Matching a wanted minimum direct gap with one of the crystals of space group R3c that contain sulfur

Suppose we need a minimum direct gap of 1.91 eV, within 0.05 eV, and have 8 crystals of space group R3c that contain sulfur to choose from. Using HSE06@PBE in GPAW 26.7.0, we calculate the minimum direct gap of one candidate after another. All structures had first been relaxed with a separate method, r2SCAN. Each candidate's mean atomic mass is already available:

```
candidate  mean atomic mass (u)
GaInS3                       56
Au3PS3                      103
Ag3PS3                       64
LiSbS3                       45
LiTaS3                       57
Ag3BiS3                      90
LiNbS3                       39
Ag3AsS3                      71
```

We can use a trend from earlier results: in crystals of space group R3c that contain sulfur, a higher mean atomic mass usually comes with a larger minimum direct gap.

The calculation for Au3PS3, the first candidate, gives 2.65 eV.

Too high. We pick a crystal with a lower mean atomic mass, Ag3AsS3 (71 u), and get 2.44 eV.

That is too high, so the next crystal should have a lower mean atomic mass: LiSbS3, with 45 u. It gives 1.16 eV.

Fitting a straight line to the last two points suggests a mean atomic mass of about 60 u. The candidate closest to that is LiTaS3 (57 u): 1.89 eV.

That matches 1.91 eV closely enough, and we have found our crystal.